We calculate the band gap of MgZn5S6 (Cm) with PBE in CP2K 2026.2 at several values of the pressure until it equals 2.41 eV within 0.02 eV. Runs can be made at 0, 2, 4, 6 and 8 GPa only.

At 4 GPa: 2.37 eV. Too low, but which way to go is not yet known. At 0 GPa: 2.14 eV. Wrong direction, so the next run goes to the other side, at 6 GPa: 2.47 eV. No setting meets the tolerance. 4 GPa and 6 GPa are neighbours whose results bracket 2.41 eV, and the closer one is 4 GPa (2.37 eV). Linear interpolation puts the target near 4.8 GPa.